This search covers 11 films that contain magnesium. It seeks a surface energy of 2.8 J/m² (tolerance 0.1 J/m²) and calculates it with PBEsol in GPAW 26.7.0 for one candidate at a time.

Known mean nearest-neighbour distance of the candidates, from earlier calculations, is listed below.

\begin{tabular}{lrrr}
\hline
candidate & crystal structure & film & mean nearest-neighbour distance (Å) \\
\hline
MgS(001) & rock salt & 12.9 Å & 2.553 \\
MgZn3O4(010) & Amm2 & 11.7 Å & 1.906 \\
Ba2Mg(101) & I4/mcm & 8.4 Å & 3.559 \\
Mg2AsI(11-20) & R3m & 8.8 Å & 2.590 \\
MgTa2O6(001) & P4\_2/mnm & 4.6 Å & 1.870 \\
MgZnO2(010) & Pmc2\_1 & 11.2 Å & 1.932 \\
MgGeO3(100) & Pnma & 10.3 Å & 1.888 \\
MgZn2O3(001) & Immm & 13.5 Å & 2.078 \\
Mg2Ge(111) & antifluorite & 3.7 Å & 2.716 \\
MgZnTe2(11-20) & R3m & 8.8 Å & 2.633 \\
MgFeF4(010) & Cmmm & 10.3 Å & 1.974 \\
\hline
\end{tabular}

Among films that contain magnesium, a larger mean nearest-neighbour distance has mostly gone with a lower surface energy in earlier results, and the choice follows this.

For MgZn2O3(001), the first candidate, the result is 1.8 J/m². To bring the value up, MgTa2O6(001) follows, whose mean nearest-neighbour distance of 1.870 Å is smaller. Result: 2.8 J/m². This is the crystal the search was for, and no further candidate is checked.